## Search for a target Debye temperature among crystals of three elements

The question considered is which of 12 crystals of three elements reaches a Debye temperature of 426.10 K, with a tolerance of 10.00 K. The Debye temperature is computed candidate by candidate, with SevenNet-0 in SevenNet 0.13.0.

For every candidate, the mean atomic mass is available in advance, as shown here.

```
candidate	structure	mean atomic mass (u)
GeSn5N8	Pm	55.59
HfVN2	P-6m2	64.36
Ga5AsP4	I-4m2	54.74
AlBi3O6	R3	74.99
TaNbCo4	F-43m	84.93
ZrNiSn	P-62m	89.54
Fe8CoNi3	P-3m1	56.81
Nb2Mn3Mo	R-3m	74.43
TiVCo2	Pmm2	54.17
NbCrC2	R-3m	42.23
Zr5C2N3	C2/m	52.22
YTaO4	I4_1md	55.64
```

For crystals of three elements, earlier results indicate that mean atomic mass and Debye temperature mostly move in opposite directions. Candidates with a higher mean atomic mass are therefore expected to have a lower Debye temperature. The search starts with Nb2Mn3Mo, which gives 302.28 K. This result is too low. A crystal with a lower mean atomic mass is therefore next. This is Fe8CoNi3, with a mean atomic mass of 56.81 u. It gives 420.47 K. This crystal is the one that was sought, and the search ends here.